The band gap of CsK3Cl4 (Pm-3m) was to be brought to 4.453 eV, within 0.006 eV, by choosing the biaxial strain in the (001) plane. Each run used PBE in CP2K. Runs were possible only at -1.6, -0.8, 0, +0.8 and +1.6 %.

The first run, at -1.6 %, gave 4.569 eV. Since the opening run sat at the edge of the available settings and came out too high, only one direction was left to search. -0.8 % followed and returned 4.564 eV. The direction was right, the step too small. The next run, at 0 %, gave 4.557 eV. The result moved toward the target but fell short. A run further on, at +0.8 %, gave 4.503 eV. A straight line through the two latest runs gave about +1.54 % for the target, so the next run was at +1.6 %, the closest available. It gave 4.449 eV. This was within the tolerance, and the search for 4.453 eV ended after five runs.